### Which biaxial strain in the (001) plane brings the volume per atom of GaBAs2 (P-4m2) to a set value

We look for the biaxial strain in the (001) plane that brings the volume per atom of GaBAs2 (P-4m2) to 18.2 Å³, allowing a deviation of 0.1 Å³. The runs are PBEsol calculations carried out in Quantum ESPRESSO. Here the available settings are -2.4, -1.2, 0, +1.2 and +2.4 %, and results exist for no others.

The first run, at +2.4 %, gives 18.4 Å³. We know that stretching a crystal usually gives it more volume. With the value so far too high, this tells us to continue with 0 %, and that run yields 17.8 Å³.

Drawing a straight line through the last two results, we expect the target near +1.6 %. We therefore run at +1.2 %, the closest available setting, and obtain 18.1 Å³. Since this lies within the tolerance of the target value, we stop here, having made three runs in total.

Each run mentioned above appears once in the table that follows, in the order it was done.

| strain (%) | volume per atom (Å³) |
|---|---|
| 2.4 | 18.4 |
| 0 | 17.8 |
| 1.2 | 18.1 |